Which of 11 crystals of space group R-3m reaches a formation energy of -0.615 eV/atom, to within 0.020 eV/atom? Candidates are calculated in turn with PBE+D3(BJ) in the unnamed plane-wave code. The table below lists the mean nearest-neighbour distance of every candidate, taken from earlier calculations.

| candidate | mean nearest-neighbour distance (Å) |
|---|---|
| GaS | 2.34 |
| Sb2S3 | 2.71 |
| Sb8Te9 | 3.02 |
| AlAuCl4 | 2.58 |
| Bi4Te2Se | 3.07 |
| NiO2 | 1.88 |
| AlAuBr4 | 2.72 |
| As8Te9 | 2.83 |
| Ga2TeSe2 | 2.60 |
| Al2TeSe2 | 2.56 |
| Sb2Te2Se | 2.99 |

Earlier results for crystals of space group R-3m show that those with a larger mean nearest-neighbour distance mostly have a higher formation energy, and this guides the choice of candidates.

Calculation starts with NiO2, whose formation energy comes out at -0.681 eV/atom. Since the result falls short of the target, the next choice is GaS, whose mean nearest-neighbour distance of 2.34 Å is larger. It yields -0.731 eV/atom. With GaS, the result moved the wrong way, a sign that the mean nearest-neighbour distance does not determine everything. The search proceeds nonetheless. With the result below the target, the search moves to a larger mean nearest-neighbour distance and takes AlAuCl4 (2.58 Å), which gives -0.559 eV/atom. The last two results, taken along a straight line, suggest a mean nearest-neighbour distance of roughly 2.50 Å. Among the candidates left, Al2TeSe2 with 2.56 Å is the closest match and gives -0.628 eV/atom. This is the crystal sought, and the search ends.